Using UPET 0.3.1 with PET-MAD-S 1.6, we screen 9 crystals that contain niobium one by one for a formation energy of -1.2760 eV/atom within 0.0500 eV/atom. Each candidate's mean nearest-neighbour distance, taken from earlier calculations, is listed in the table.

| candidate | structure | mean nearest-neighbour distance (Å) |
|---|---|---|
| TaNbN2 | C2 | 2.08 |
| TiTaNb2C4 | P4mm | 2.19 |
| ZrTiNbN3 | P3m1 | 2.19 |
| NbAl10W | P312 | 2.75 |
| NbS | rock salt | 2.53 |
| TiNbN2 | P4/nmm | 2.12 |
| TiTa2Nb3N6 | P3m1 | 2.21 |
| Nb3Sn | Cu3Au type | 2.98 |
| TiTa2NbC4 | R3m | 2.21 |

Guided by earlier results, in which crystals that contain niobium with a larger mean nearest-neighbour distance mostly show a higher formation energy, the search proceeds accordingly.

For NbAl10W, the first candidate, the formation energy is -0.2078 eV/atom.

Too high. A smaller mean nearest-neighbour distance is needed, so TiTaNb2C4 (mean nearest-neighbour distance 2.19 Å) is calculated, giving -0.8166 eV/atom.

This is too high, so a crystal with a smaller mean nearest-neighbour distance follows: TaNbN2 (2.08 Å), giving -1.3027 eV/atom.

This is the crystal sought, found after three runs.